For Si2GeC (P-4m2), the biaxial strain in the (001) plane is sought at which the strain normal to the plane equals 0.897 % within 0.200 %. The search uses GFN1-xTB as implemented in tblite 0.8.0. Runs may be carried out at -2, -1, +1 and +2 %, and at no other settings.

The first run, at +1 %, gives -0.964 %. It is known that a crystal that is stretched in a plane usually gets thinner across it. With the present value too low, the search therefore moves to -2 %, which returns 1.924 %. A straight line through the last two runs reaches the target at about -0.9 %. The nearest available setting is -1 %, which gives 0.965 %. This falls within tolerance, so the search is complete after three runs.